Steering the mean nearest-neighbour distance of Mg2AsI (R3m) with the biaxial strain in the (0001) plane

This search looks for the biaxial strain in the (0001) plane that gives Mg2AsI (R3m) a mean nearest-neighbour distance of 2.601 Å, within 0.003 Å. Each run is a calculation with PBE+D3(BJ) in Quantum ESPRESSO. The calculations could be run only at -3, -1.5, 0, +1.5 and +3 %.

The search begins at -1.5 %, which gives 2.588 Å. The result is too low. Basic physics says that stretching a crystal usually moves its atoms apart. This makes 0 % the sensible next setting. It returns 2.603 Å. At 0 %, the result is 2.603 Å. That meets the target of 2.601 Å. The search took two runs. Interpolation between the runs suggests that -0.20 % would give exactly 2.601 Å.